Our candidates are 12 point defects in crystals that contain selenium. The goal is a change in volume per atom of 3.7 %, within 0.2 %. Each calculation uses LDA in the unnamed code and covers one crystal.

First, the distance to the site's neighbours of every candidate. Earlier calculations give these values:

| candidate | crystal structure | defect | mean distance to neighbours (Å) |
|---|---|---|---|
| ZnCu2GeSe4 | I-4 | 25% Mn | 2.392 |
| Cr2CuSe4 | spinel | Ti-doped, cell of 28 atoms | 2.515 |
| GeSnSeS3 | C2/m | As-doped, cell of 24 atoms | 2.634 |
| HgSe | R3m | P-doped, −1.2% biaxial strain in the (111) plane, cell of 32 atoms | 2.427 |
| Cu2SeO | C2 | S-doped, cell of 32 atoms | 2.222 |
| Ga3InTeSe3 | P3m1 | Sn-doped, cell of 32 atoms | 2.630 |
| MnFe5Se6 | P-3m1 | Sb-doped, cell of 36 atoms | 2.533 |
| TaSe2 | P6_3/mmc | Bi-doped, cell of 24 atoms | 2.795 |
| Ti2Se3S | P3m1 | Te-doped, cell of 24 atoms | 2.715 |
| CsAg4Se3 | P4/mmm | N-doped, cell of 32 atoms | 2.112 |
| Mg3Cd5Te6Se2 | R3m | Sb-doped, cell of 48 atoms | 2.712 |
| In4SeS5 | C2 | Ge-doped, cell of 40 atoms | 2.544 |

Earlier results for point defects in crystals that contain selenium link the two properties: a larger distance to the site's neighbours mostly comes with a larger change in volume per atom. This holds for point defects in crystals that contain selenium, and we use it to guide the choice.

1. The first candidate is Te-doped Ti2Se3S. Its change in volume per atom comes out as 1.8 %.
2. This is too low, so we go to a crystal with a larger distance to the site's neighbours. That is Bi-doped TaSe2, with 2.795 Å. Its result is 3.8 %.

This is the crystal we were looking for.